Calculations with PBEsol, run in VASP, are used to find the pressure at which Co4NiSi10 (Immm) has a density of 5.12 g/cm³ to within 0.01 g/cm³. No settings other than 0, 2, 4 and 8 GPa are available for calculation.

At 0 GPa, the first result is 5.07 g/cm³. Current value: too low. As pressure raises the density, the search turns to 4 GPa, which returns 5.18 g/cm³. By a linear estimate the target lies at about 1.8 GPa. The nearest setting is 2 GPa, and it returns 5.13 g/cm³. This is within the tolerance, so the search ends.